Finding which of the 8 crystals of space group Pbam has a minimum optical phonon frequency of 53 cm⁻¹, within 2 cm⁻¹, meant calculating the candidates one after the other, which I did with PBEsol in VASP.

Each candidate's mean nearest-neighbour distance was already available from earlier calculations, and the table below lists them.

| candidate | mean nearest-neighbour distance (Å) |
|---|---|
| Zn2SiO4 | 1.8549 |
| Cs2HgTe2 | 3.1224 |
| Ca2PbO4 | 2.2305 |
| RbTe | 3.1850 |
| Sr2PbO4 | 2.2851 |
| Cs2HgSe2 | 2.9287 |
| Ba2PbO4 | 2.3307 |
| Cs2HgS2 | 2.8093 |

The choice was guided by earlier results for crystals of space group Pbam, where those with a larger mean nearest-neighbour distance mostly have a lower minimum optical phonon frequency. To begin with I took Zn2SiO4, which gave 81 cm⁻¹. To bring the value down, the next candidate needed a larger mean nearest-neighbour distance, so I took Ba2PbO4 (2.3307 Å), which gave 58 cm⁻¹. Since the result was above the target, I moved to Cs2HgS2, with a larger mean nearest-neighbour distance of 2.8093 Å, and got 32 cm⁻¹. After three runs, the search has come up empty. Going by the results so far and the rule we used to pick candidates, the crystal we want should have a mean nearest-neighbour distance between 2.3307 Å and 2.8093 Å, but none of the untried candidates falls in that range. The closest we got was Ba2PbO4's, at 58 cm⁻¹.